### Search for the biaxial strain in the (110) plane that gives Rb2CaH4 (I4/mmm) a target mean nearest-neighbour distance

The biaxial strain in the (110) plane is to be found at which Rb2CaH4 (I4/mmm) has a mean nearest-neighbour distance of 2.386 Å, within 0.003 Å. Calculations are done with WC in SIESTA 5.4.2. Calculations are possible at -3, -2, -1 and 0 % and at no other setting.

A first run at 0 % gives 2.423 Å.

So far the result is too high. It is known that stretching a crystal usually moves its atoms apart. The next setting was therefore -2 %, which gave 2.388 Å.

This result lies within the tolerance, so no further runs are needed. Total: two runs.